Question: which pressure brings the lattice parameter a of MgS (rock salt) to 5.009 Å, within 0.010 Å? Method: PBE in CP2K 2026.2. Only 0, 5, 10 and 15 GPa can be used as settings.

First run: 5.272 Å at 0 GPa.

The value so far is too high. It is known that pressure usually shortens the lattice parameters. The next setting is therefore 5 GPa. It gives 5.165 Å.

The last two points, joined by a straight line, meet the target at about 12.3 GPa. The closest setting on offer is 10 GPa. There the value is 5.080 Å.

By a straight line through the last two results, the target lies at about 14.2 GPa. 15 GPa is the nearest setting that can be used. It gives 5.009 Å.

This lies close enough to the target of 5.009 Å. The search stops after four runs.